**Finding the pressure that gives Pb2TeSe (R-3m) the wanted minimum direct gap**

The aim is to find the pressure at which Pb2TeSe (R-3m) has a minimum direct gap of 0.462 eV, to within 0.005 eV. Each run uses PW91 in FLEUR. The structures used here are those obtained by relaxation with PBEsol. Calculations are available only at 0, 0.5, 1 and 2 GPa.

Starting at 1 GPa, the calculation returns 0.434 eV. The result lies below the target. To learn which way to move, a second run is made at 2 GPa. It gives 0.381 eV.

By a linear estimate from the two most recent runs, the target lies at about 0.47 GPa. At 0.5 GPa, the nearest available setting, the result is 0.462 eV. This is within the tolerance, and the search ends.